This search varies the strain along [010] under uniaxial stress for MgSiO3 (Cmcm). The target minimum optical phonon frequency is 195.6 cm⁻¹, within 1.0 cm⁻¹. Each run is a calculation with r2SCAN+D4 in the unnamed code. Only the settings -1, 0, +1 and +2 % can be computed.

At 0 %, the first run gives 212.4 cm⁻¹.

The result lies above the target. A second run at +2 % is needed to find the direction. It gives 195.1 cm⁻¹.

This lies within the tolerance. The search is complete after two runs.